Which of these 12 crystals of space group Imm2 reaches a formation energy of −0.76 eV/atom, within 0.05 eV/atom? Candidates are calculated singly with PBE in SIESTA 5.4.2.

Start from mean nearest-neighbour distance, known for each candidate from earlier calculations.

| candidate | mean nearest-neighbour distance (Å) |
|---|---|
| MgCd4Te5 | 2.85 |
| SrGa2In2 | 2.90 |
| Ti2WCN2 | 2.12 |
| Mg2Hg3Te4Se | 2.77 |
| Ti2VW3N6 | 2.14 |
| WMoN2 | 2.18 |
| TiTa2MoO8 | 2.01 |
| Ti2NbCN2 | 2.13 |
| Cs2MnFeS4 | 2.51 |
| Al2InAs2P | 2.46 |
| Al2SbAs2P | 2.49 |
| HfSi2SnC2 | 2.14 |

Earlier results for crystals of space group Imm2 show that a larger mean nearest-neighbour distance mostly goes with a higher formation energy. This guides the choice.

We start with TiTa2MoO8: −2.69 eV/atom.

Too low, so the next pick has a larger mean nearest-neighbour distance: MgCd4Te5, 2.85 Å, giving −0.50 eV/atom.

The last two results, on a straight line, meet the target at a mean nearest-neighbour distance of about 2.75 Å. Nearest among those left: Mg2Hg3Te4Se, 2.77 Å, giving −0.51 eV/atom.

Since the value is too high, Cs2MnFeS4 follows, its mean nearest-neighbour distance being smaller at 2.51 Å. It yields −1.00 eV/atom.

Solution. To reach −0.76 eV/atom, the wanted crystal would need a mean nearest-neighbour distance between 2.51 Å and 2.77 Å, as follows from the results and the search rule. No untried candidate falls in this interval, and the search closes here. The closest value obtained was −1.00 eV/atom, for Cs2MnFeS4.